The target is a density of 4.2 g/cm³, within 0.1 g/cm³, and the candidates are 13 crystals that contain strontium. Calculations with PBE+D3(BJ) in VASP 6.6.1 are run for one candidate after another.

The mean atomic mass of each candidate is already known and is listed below.

<table>
<tr><th>candidate</th><th>mean atomic mass (u)</th></tr>
<tr><td>SrMgO2 (P4/mmm)</td><td>35.98</td></tr>
<tr><td>SrGeAs2 (P3m1)</td><td>77.52</td></tr>
<tr><td>SrPbF4 (P4/nmm)</td><td>61.80</td></tr>
<tr><td>Sr3Co2Cl2O5 (I4/mmm)</td><td>44.30</td></tr>
<tr><td>SrPbAsBr (Pmm2)</td><td>112.41</td></tr>
<tr><td>SrO (P4/nmm)</td><td>51.81</td></tr>
<tr><td>Sr2CaPbO (P4/mmm)</td><td>87.70</td></tr>
<tr><td>SrHBr (P4/nmm)</td><td>56.18</td></tr>
<tr><td>SrAgAs (P6_3/mmc)</td><td>90.14</td></tr>
<tr><td>SrGaCu2 (R-3m)</td><td>71.11</td></tr>
<tr><td>SrCaH4 (P4/nmm)</td><td>21.96</td></tr>
<tr><td>SrGaAg2 (R-3m)</td><td>93.27</td></tr>
<tr><td>SrH4O3 (Pmc2_1)</td><td>17.46</td></tr>
</table>

For crystals that contain strontium, earlier results indicate that the density is mostly higher where the mean atomic mass is higher. The search uses this to decide which candidate to try.

1. Starting with Sr2CaPbO, the calculated density is 5.7 g/cm³.
2. To bring the value down, the next candidate should have a lower mean atomic mass. The choice is SrO, at 51.81 u, which gives 5.1 g/cm³.
3. The last result exceeds the target, so SrMgO2 is calculated next, with a lower mean atomic mass of 35.98 u. It gives 4.3 g/cm³.

This crystal is the one that was looked for, so the search ends here.